The share of Ge replaced by Sn that gives GeO2 (rutile) a chosen mean nearest-neighbour distance

The question here is at which share of Ge replaced by Sn the mean nearest-neighbour distance of GeO2 (rutile) reaches 1.912 Å, within 0.003 Å. It is answered with PBEsol calculations in the unnamed plane-wave code. Calculations for this entry are available only at 0, 25, 50, 75 and 100 %.

A first calculation at 100 % returns 2.066 Å. Too high at the extreme setting, so the next run moves inward. At 50 % the result is 1.913 Å. The value is close enough to the target of 1.912 Å, which ends the search after two runs.